### A target minimum direct gap among sheets that contain selenium

Among 10 sheets that contain selenium, one with a minimum direct gap of 1.3 eV is sought, within 0.1 eV. The minimum direct gap comes from r2SCAN+D3(BJ) runs in the unnamed code, one candidate after the other. Each candidate's mean nearest-neighbour distance is already known from earlier calculations, as listed below.

| candidate | form | mean nearest-neighbour distance (Å) |
|---|---|---|
| GaInTeSe | 2 layers | 2.63 |
| ScSbTe2Se | 2 layers | 2.85 |
| Zr2HfSe6 | 4 layers | 2.67 |
| Mo2SeS3 | single layer | 2.42 |
| GeSn2Se5S | 2 layers | 2.59 |
| HfTiSe2S2 | 2 layers | 2.50 |
| Al2Se5 | 4 layers | 2.41 |
| AgBiP2Se6 | 4 layers | 2.33 |
| Hf3SeS5 | 2 layers | 2.55 |
| In2Se3 | single layer | 2.59 |

The choice is guided by earlier results for sheets that contain selenium: where the mean nearest-neighbour distance is larger, the minimum direct gap is mostly smaller.

First: GaInTeSe. Result: 1.5 eV. Above the target. Zr2HfSe6 has a larger mean nearest-neighbour distance, 2.67 Å, and gives 1.4 eV. That matches 1.3 eV within the tolerance. The search stops after two runs.